**Finding the pressure at which TiHgBi2O6 (P4mm) reaches the wanted volume per atom**

We look for the pressure at which TiHgBi2O6 (P4mm) has a volume per atom of 14.8 Å³, within 0.1 Å³. All runs use PET-OMat-S+D3(BJ) in UPET. Only the settings 0, 2, 4 and 6 GPa are available for runs.

Run 1 at 0 GPa gives 15.3 Å³. The value so far is too high. Since pressure lowers the volume per atom, the next run used 2 GPa, which gave 14.8 Å³. This is close enough to the target, and the search ends after two runs.